Among 9 films that contain magnesium, a crystal with an ionisation energy of 8.929 eV, within 0.020 eV, was sought. Candidates were calculated one after another with PBEsol in the unnamed code.

Values of the band gap for all candidates came from earlier calculations and are shown below.

```
candidate	crystal structure	film	band gap (eV)
MgO(10-10)	P6_3/mmc	18.1 Å	3.110
Mg3N2(10-10)	P6_3/mmc	12.0 Å	0.314
MgZnTe2(110)	I-42d	6.7 Å	1.836
Li2MgZrO4(100)	I-4m2	6.3 Å	2.921
MgCd3Te4(11-20)	R3m	11.5 Å	1.532
MgZn4O5(110)	I4/mmm	6.4 Å	1.094
Mg2Zn3Te5(010)	R3m	8.7 Å	2.181
Mg2Zn2HgSe5(100)	I-4m2	8.3 Å	1.385
MgF2(110)	rutile	13.1 Å	5.948
```

In selecting candidates, I relied on the trend found earlier for films that contain magnesium: those with a larger band gap mostly showed a higher ionisation energy.

Starting with MgCd3Te4(11-20), the ionisation energy was found to be 5.377 eV. Since the result was too low, the next candidate was chosen with a larger band gap. This was MgO(10-10) (3.110 eV), which gave 5.254 eV. The calculation for MgO(10-10) did not follow the rule of thumb and led away from the target, so the band gap was not the only factor. Further candidates were then tried. As the result lay below the target, MgF2(110) was taken next for its larger band gap of 5.948 eV, and it gave 8.931 eV. This was the crystal that had been sought, and the search ended there.